The hunt through crystals that contain magnesium for a given elastic constant C13

To find which of 9 crystals that contain magnesium reaches an elastic constant C13 of 11 GPa, to within 2 GPa, the candidates go through MACE-MPA-0 calculations in MACE one at a time.

From earlier calculations, the mean nearest-neighbour distance of each candidate is already known:

<table>
<tr><th>candidate</th><th>mean nearest-neighbour distance (Å)</th></tr>
<tr><td>MgZnCd2Se2S2 (P3m1)</td><td>2.492</td></tr>
<tr><td>Mg3MnZn2O6 (P3m1)</td><td>2.003</td></tr>
<tr><td>MgPbO3 (R3c)</td><td>2.091</td></tr>
<tr><td>MgSiN2 (R3m)</td><td>1.796</td></tr>
<tr><td>MgCd2SeS2 (P3m1)</td><td>2.549</td></tr>
<tr><td>CaMgV2P4 (P4/mmm)</td><td>2.576</td></tr>
<tr><td>Mg2ZnCdO4 (R-3m)</td><td>2.173</td></tr>
<tr><td>LaMg2SbO6 (R-3)</td><td>2.069</td></tr>
<tr><td>MgZn8CdO10 (P3m1)</td><td>2.011</td></tr>
</table>

Earlier results for crystals that contain magnesium show that those with a larger mean nearest-neighbour distance mostly have a lower elastic constant C13. This guides the choice of the next candidate. We begin with MgZn8CdO10. Its elastic constant C13 comes out as 89 GPa. The result is too high. Aiming lower, we pick a candidate with a larger mean nearest-neighbour distance, namely CaMgV2P4 with 2.576 Å, and obtain 12 GPa. That matches the target of 11 GPa within the tolerance, so the search ends with this crystal.